### Finding a crystal with a chosen Young's modulus among crystals of space group Pmm2 that contain sulfur

Which of these 13 crystals of space group Pmm2 that contain sulfur has a Young's modulus of 47 GPa, within 3 GPa? I calculate the Young's modulus one candidate at a time, with PET-MAD-S 1.6+D3(BJ) in UPET. I start from the volumes per atom calculated earlier for each candidate.

| candidate | volume per atom (Å³) |
|---|---|
| Mg3HgSe2S2 | 24.9 |
| Mg3CdTe2SeS | 28.8 |
| TaReMo2S8 | 18.0 |
| Mg2Zn2TeS3 | 22.9 |
| Zn2Cd2TeS3 | 24.0 |
| WMo3Se2S6 | 18.5 |
| Cd2Hg2SeS3 | 26.2 |
| Zn2Cd2SeS3 | 22.7 |
| Mg2Cd2SeS3 | 24.4 |
| Be3HgSe2S2 | 18.0 |
| WMo3S8 | 17.9 |
| Be2Cd2SeS3 | 19.7 |
| Cd3HgSe2S2 | 26.8 |

I rely on a trend seen in earlier results for crystals of space group Pmm2 that contain sulfur: a larger volume per atom usually means a lower Young's modulus.

Starting with Mg3CdTe2SeS: 41 GPa.

Too low a result was obtained, and the next candidate, Cd3HgSe2S2, was picked for its smaller volume per atom of 26.8 Å³. Its result is 38 GPa.

The rule of thumb fails for Cd3HgSe2S2: its result moved away from the target. The volume per atom alone is not enough. I continue. Because the last result is too low, the search moves to a crystal with a smaller volume per atom, namely Mg3HgSe2S2 (24.9 Å³). The result is 48 GPa.

This crystal meets the target. Done after three runs.